Finding the biaxial strain in the (001) plane that gives a target volume per atom for Hf2Ti3C2N3 (Imm2)

Question: at what biaxial strain in the (001) plane does the volume per atom of Hf2Ti3C2N3 (Imm2) reach 10.862 Å³, within 0.020 Å³? I answered this with r2SCAN calculations in VASP 6.6.1. The setting can only take the values -1, 0, +1 and +2 %.

The initial calculation at +2 % gives 11.037 Å³. Current result: too high. Stretching a crystal usually gives it more volume, so the correction points one way, and +1 % is the next run. It gives 10.871 Å³. That is within the tolerance of the target, so the search stops here after two runs.